Target: a volume per atom of 13.005 Å³ for V (bcc), within 0.009 Å³. Setting: biaxial strain in the (110) plane. Method: PBEsol in the unnamed code. For this, the options are -0.75, 0, +0.75 and +1.5 %, with nothing outside that list.

The first run, at -0.75 %, gives 12.883 Å³. 0 % comes next, because the value is too low and stretching a crystal usually gives it more volume. This run gives 12.943 Å³. The last two runs, joined by a straight line, suggest about +0.78 %. At +0.75 %, the nearest setting on offer, the result is 12.999 Å³. This result is within tolerance, and the search is done.

The table that follows gathers the runs described above, listed in the order they were made.

```json
[
  {"strain (%)": -0.75, "volume per atom (Å³)": 12.883},
  {"strain (%)": 0, "volume per atom (Å³)": 12.943},
  {"strain (%)": 0.75, "volume per atom (Å³)": 12.999}
]
```